### Search among crystals that contain molybdenum for a given Drude plasma energy

Target Drude plasma energy: 7.9 eV, within 0.1 eV. Candidates: 12 crystals that contain molybdenum. Calculated one by one, PBE, VASP 6.6.1.

Known from earlier runs: the Fermi velocity of each candidate. See the table.

```
candidate,structure,mean Fermi velocity (×10⁵ m/s)
MoB2,P6/mmm,6.38
MoP,WC type,6.01
W2Mo,I4/mmm,6.97
TiTaMo2,P2/m,3.86
TaMoSi2,R-3m,3.66
CoRu2Mo,P-6m2,3.53
CrMoC,P3m1,4.16
TaMo,CsCl type,7.51
WMo2,I4/mmm,6.95
TaAlWMo,F-43m,3.44
TiCoPtMo,F-43m,1.99
TaMoC2,P-3m1,3.83
```

For crystals that contain molybdenum, a higher Fermi velocity mostly goes with a higher Drude plasma energy. That is from earlier results. We use it to pick the next candidate. First candidate: W2Mo. Drude plasma energy: 7.6 eV. This is below the target, so a crystal with a higher Fermi velocity is next: TaMo, with 7.51 ×10⁵ m/s. It gives 7.9 eV. So this crystal meets the target of 7.9 eV. Search finished after two runs.